We set out to find which of 15 crystals that contain germanium has a minimum direct gap of 7.6 eV, within 0.2 eV, calculating the minimum direct gap with PBE0 in VASP 6.6.1 for one candidate at a time. We took the crystal structures as relaxed earlier with r2SCAN.

Below, each candidate appears with its mean atomic mass, which was available from the outset.

| candidate | structure | mean atomic mass (u) |
|---|---|---|
| ScGe3H3O6 | R3m | 27.84 |
| TiSi2GeO8 | P-1 | 25.39 |
| Si2GeSnO8 | P3m1 | 31.29 |
| HfSi2GeO8 | P-1 | 36.27 |
| SiGe5P8 | Pm | 45.64 |
| WGeO5 | Pm | 48.07 |
| Si3Ge5 | Cm | 55.93 |
| TiGeO4 | P312 | 30.75 |
| HfPdGe | half-Heusler | 119.18 |
| TiSiGeO6 | P2 | 27.18 |
| Cs2GeSe3 | C2/m | 95.89 |
| SiGe2 | P3m1 | 57.78 |
| Si2GePbO8 | P3m1 | 38.67 |
| Si2GeO6 | C222 | 24.98 |
| CdCu2GeS4 | Pmn2_1 | 55.05 |

Since earlier work on crystals that contain germanium found that a higher mean atomic mass usually accompanies a smaller minimum direct gap, the candidates were chosen with this in mind.

The search opened with Si3Ge5, which gave 1.5 eV.

That was lower than wanted, so the search continued with TiSi2GeO8, which has a lower mean atomic mass at 25.39 u. Its result was 4.3 eV.

The result was too low. We therefore chose a candidate with a lower mean atomic mass, Si2GeO6 with 24.98 u, and obtained 7.5 eV.

With this result the sought crystal had been found, and no further candidates were examined.